**Tuning the lattice parameter a of ZrHf3N4 (Pm-3m) through the share of N replaced by C**

To find the share of N replaced by C at which ZrHf3N4 (Pm-3m) attains a lattice parameter a of 4.5609 Å, within 0.0020 Å, we performed a series of PET-OMat-S calculations with UPET. Since runs are possible only at 0, 6.25, 12.5 and 25 %, the answer is restricted to these values.

At 25 %, the initial run gives 4.5785 Å. With the first run at the edge of the range giving too high a value, the search could continue in one direction only, and the run at 12.5 % then gave 4.5651 Å. Drawing a straight line through the last two points suggests that the target is reached at roughly 8.6 %. At the nearest available setting, 6.25 %, the calculation yields 4.5574 Å. No available setting reached the target of 4.5609 Å within the tolerance. Although it lies between the results for the adjacent settings 6.25 % and 12.5 %, both miss it, with 6.25 % coming closest at 4.5574 Å. A straight line between the two results would reach the target at about 9.1 %.